This section determines, by calculation with PET-MAD-S 1.6 in UPET, the biaxial strain in the (0001) plane that gives CuAu2Sn3 (P6_3/mmc) a volume per atom of 21.011 Å³ to within 0.030 Å³. At settings other than -2.25, -1.5, -0.75 and 0 %, no runs could be done.

The calculation at −0.75 % serves as a starting point and gives 21.279 Å³. The current result is too high, and stretching a crystal usually gives it more volume. This fixes the side on which the next setting is chosen. At −1.5 % the calculation gives 21.102 Å³. The direction was correct, the step too small. Continuing to −2.25 % gives 20.957 Å³. The settings −2.25 % and −1.5 % are adjacent, and the target of 21.011 Å³ lies between their results, but neither result falls within the tolerance. The closer of the two is −2.25 %, with 20.957 Å³. Linear interpolation between them reaches the target at about −1.97 %.

For reference, the complete sequence of runs is given below.

| strain (%) | volume per atom (Å³) |
|---|---|
| −0.75 | 21.279 |
| −1.5 | 21.102 |
| −2.25 | 20.957 |